The task is to find the share of P replaced by As at which AlP (R-3m) has a mean nearest-neighbour distance of 2.317 Å, within 0.008 Å. The runs use LDA in CP2K. The calculations can be done at 0, 25, 50, 75 and 100 % and at no other setting.

Start at 75 %. Result: 2.404 Å.

Too high. A single run cannot tell which way to go. The next run is at 100 %: 2.452 Å.

A straight line through the last two runs reaches the target at about 30 %. The nearest available setting is 25 %. It gives 2.322 Å.

That meets the tolerance, and the search stops after three runs.